Crystals that contain oxygen screened for a given longitudinal speed of sound

Among 13 crystals that contain oxygen, one with a longitudinal speed of sound of 4.054 km/s, within 0.100 km/s, was sought. Each candidate was calculated in turn with PBEsol in the unnamed code.

Earlier calculations had already given the volume per atom of every candidate. These values are listed below.

```
candidate   structure  volume per atom (Å³)
IrRu3O8          Immm                 10.33
GaIrO4         I4_1md                 10.27
Mg3Zn2O5         C2/m                  9.49
BaCaW2O8          I-4                 14.66
ScAlGaInO6         R3                 10.56
Hf2TiO6          C222                 22.74
KSrNb2O6       P4/mmm                 12.81
Ba2FeBiO6       Fm-3m                 14.00
ZrO2           Pca2_1                 11.22
ZnSnO3            R3c                 11.27
Mg2ZnCd3O6         Cm                 13.86
Ca2AuBrO2        R-3m                 19.36
ScAl2InO6          Cm                 10.62
```

For crystals that contain oxygen, a larger volume per atom had mostly gone with a lower longitudinal speed of sound in earlier results, and this was used to decide which candidate to try. Mg2ZnCd3O6 came first and gave a longitudinal speed of sound of 5.195 km/s. This was too high, so a crystal with a larger volume per atom came next: BaCaW2O8, whose volume per atom was 14.66 Å³. It gave 4.059 km/s. This one fell within the tolerance and was taken as the result of the search for 4.054 km/s.